For Si3C (P3m1) I look for the strain along [0001] under uniaxial stress at which the Fermi velocity comes to 5.5 ×10⁵ m/s, within 0.1 ×10⁵ m/s, using PBE calculations in SIESTA. Runs are possible at -2.4, -1.2, 0, +1.2 and +2.4 %, and at no other settings.

Starting at 0 %, I find 4.9 ×10⁵ m/s. Too low, then. I do not yet know which way to move, so I try -2.4 %, which gives 4.4 ×10⁵ m/s. A linear estimate based on the last two runs points to about +2.9 %. At +2.4 %, the nearest available setting, the result is 5.5 ×10⁵ m/s. That is within the tolerance, so I stop here.